Among 12 crystals of three elements, a crystal with a minimum direct gap of 1.031 eV is sought, within a tolerance of 0.200 eV. Each candidate is calculated in turn, with evGW0@r2SCAN in VASP 6.6.1. All calculations start from geometries relaxed with PBEsol. The mean atomic mass is already known for every candidate and is listed below.

```
candidate  structure  mean atomic mass (u)
Zr2N2O        I4/mmm                    45
Al2AsP        Pmn2_1                    40
GaBN2           P3m1                    27
Si5SnN8          I-4                    27
KHS           Pmc2_1                    24
YIn3C3      P6_3/mmc                    67
CsNa2P       Heusler                    52
NaHS          Pmc2_1                    19
Ca2MgS3         Immm                    33
ZrSi5N8          I-4                    25
LaSO            Cmce                    62
Si3Ge3N8          R3                    30
```

Earlier results for crystals of three elements show that those with a higher mean atomic mass mostly have a smaller minimum direct gap. This trend guides the choice of candidates here.

First, Ca2MgS3 was calculated, giving 5.388 eV.

As the value is too high, the search moved to a higher mean atomic mass, choosing YIn3C3 (67 u). The calculation gave 0.952 eV.

The result matches the target of 1.031 eV, so this is the crystal that was looked for. The search took two runs.